**The pressure at which K2WO4 (C2/m) reaches a desired lattice parameter a**

This search asks which pressure gives K2WO4 (C2/m) a lattice parameter a of 12.09 Å, to within 0.04 Å. Each step is a PBEsol calculation in VASP. Only the settings 0, 3, 6 and 12 GPa are available for calculation.

The first run, at 12 GPa, gives 11.60 Å. The current value is too low. It is known that pressure usually shortens the lattice parameters, so the search shifts to 6 GPa and finds 11.92 Å. Drawing a straight line through the two latest points puts the target near 2.8 GPa. At 3 GPa, the nearest setting we can use, the value is 12.09 Å. This result lies close enough to the target of 12.09 Å, and the search ends after three runs.